Finding the biaxial strain in the (10-10) plane that gives Si3N4 (P6_3/m) a chosen band gap

The question is which biaxial strain in the (10-10) plane brings the band gap of Si3N4 (P6_3/m) to 3.946 eV, within 0.010 eV. Calculations with PBEsol in GPAW answer it. The available settings are -0.5, 0, +0.5 and +1 %. No others can be run.

Run one is at 0 %. It gives 4.143 eV. Too high. A probe at +0.5 % is needed to find the direction. It yields 4.047 eV. The linear estimate from the last two runs is about +1.03 %. The closest setting on offer is +1 %. The result is 3.949 eV. The value falls inside the tolerance. The search took three runs in all.